The question for this part of the work was at what thickness of a film with (110) faces the density of states near the Fermi level of FeRu2Pb (Heusler) comes to 1.21 states/eV per atom, within 0.01 states/eV per atom. We answered it with PBEsol calculations in GPAW 26.7.0. Our runs are restricted to 4.4, 6.6, 8.8 and 11 Å, which means any answer must come from among these points.

The first run, at 11 Å, gave 1.02 states/eV per atom. After the first run, made at an extreme of the range, came out too low, the direction of the search was fixed, and the following run at 6.6 Å produced 1.20 states/eV per atom. That is close enough to the target of 1.21 states/eV per atom, and no further runs were needed.